I look among 11 films with (11-20) faces for one with a surface energy of 3.1 J/m² within 0.1 J/m², calculating each candidate in turn with PET-OMAD-S in UPET.

The mean nearest-neighbour distance of each candidate is known from earlier calculations and is listed below.

| candidate | crystal structure | film | mean nearest-neighbour distance (Å) |
|---|---|---|---|
| In2SbP(11-20) | R3m | 8.8 Å | 2.6079 |
| AlInP2(11-20) | R3m | 4.1 Å | 2.3543 |
| Sn2TeS(11-20) | R-3m | 8.5 Å | 2.7270 |
| Ca2BrCl3(11-20) | P-6m2 | 9.4 Å | 2.6446 |
| NbC(11-20) | P6_3/mmc | 7.8 Å | 2.1395 |
| GaIn3N4(11-20) | R3m | 6.9 Å | 2.0214 |
| AlIn4AsP4(11-20) | R3m | 6.2 Å | 2.4804 |
| TiNbCN(11-20) | R3m | 7.7 Å | 2.0610 |
| BaSrAlGa3(11-20) | P3m1 | 4.4 Å | 2.7459 |
| Mg3HgSeS3(11-20) | P3m1 | 4.1 Å | 2.4579 |
| AlGa3InP5(11-20) | R3m | 3.9 Å | 2.3125 |

Among films with (11-20) faces, those with a larger mean nearest-neighbour distance have mostly shown a lower surface energy in earlier results. I relied on this when selecting candidates. For BaSrAlGa3(11-20), the first candidate, I get 0.8 J/m². Too low, so next comes NbC(11-20) with a smaller mean nearest-neighbour distance of 2.1395 Å, giving 3.1 J/m². This is the crystal I was looking for.